**ZrHf4N5 (I4/mmm): in-plane stress controlled by biaxial strain in the (001) plane**

We look for the biaxial strain in the (001) plane that brings the in-plane stress of ZrHf4N5 (I4/mmm) to 5.71 GPa, within 1.00 GPa, using PBEsol calculations in Quantum ESPRESSO. Only the settings -2, -1, +1 and +2 % are available for runs.

Starting at -1 %, the result is -7.39 GPa. +1 % is chosen next, because the value is too low and more stretching needs more tensile stress. It gives 6.33 GPa. The target 5.71 GPa is met within the tolerance, and the search ends. Exactly 5.71 GPa would lie at about +0.91 %, by interpolation between runs.